To find the share of Sc replaced by In that brings the density of ScN (rock salt) to 5.85 g/cm³ (within 0.20 g/cm³), a series of r2SCAN calculations was run in VASP. Only the following settings can be checked: 0, 33.3, 66.7 and 100 %.

A first calculation at 0 % returns 4.27 g/cm³. Run one was made at the end of the range and returned too low a value. That leaves settings on one side only. 33.3 % comes next and gives 5.75 g/cm³. Since this is within tolerance, the search ends after two runs.